The runs below search for the pressure that gives TiCu (P4/nmm) a volume per atom of 13.1 Å³, allowing 0.1 Å³ either way. They were done with PBEsol in Quantum ESPRESSO. Calculations exist at 0, 4, 8 and 16 GPa. Settings in between were not run.

Starting at 0 GPa, the calculation gives 13.8 Å³. At this point the value is too high. The search continues on the side given by the fact that pressure lowers the volume per atom, which leads to 4 GPa and a result of 13.4 Å³.

From a straight line through the last two points, the target lies at about 7.0 GPa. The run at 8 GPa, which is closest to that, gives 13.1 Å³. This is within the tolerance, and the search ends after three runs.